The search concerns CrAl3O6 (R3) and asks which pressure brings its mean nearest-neighbour distance to 1.8764 Å, within 0.0020 Å. The answer is obtained from PBE calculations in Quantum ESPRESSO. Calculations are available only at 0, 1.5, 3 and 6 GPa.

At 0 GPa, the starting point, the calculation gives 1.8889 Å.

The value obtained so far is too high. Since pressure usually brings the atoms closer together, the next setting is 1.5 GPa, which gives 1.8848 Å.

The last two results, joined by a straight line, point to about 4.6 GPa. The nearest available setting is used, at 6 GPa, and gives 1.8730 Å.

The target lies between the results at 1.5 GPa and 6 GPa, so the next run is made at 3 GPa, between the two. It gives 1.8807 Å.

Between the neighbouring settings 3 GPa and 6 GPa the result passes through 1.8764 Å, but neither setting gives a value within the tolerance. The closest result, 1.8730 Å, belongs to 6 GPa. A linear estimate places the target at about 4.7 GPa.